ZnO (wurtzite): vary share of Zn replaced by Cd until the shear modulus is 32.8 GPa (tolerance 0.9 GPa). Calculated with CHGNet 0.3.0 using the chgnet package. Runs are available only at 0, 33.3, 50, 83.3 and 100 %.

Initial setting 33.3 %, result 27.3 GPa.

Value too low. Probe at 50 % to find the direction: 24.8 GPa.

Further from the target after the last step. Other side, at 0 %, gives 32.3 GPa.

That meets the tolerance. No further runs needed.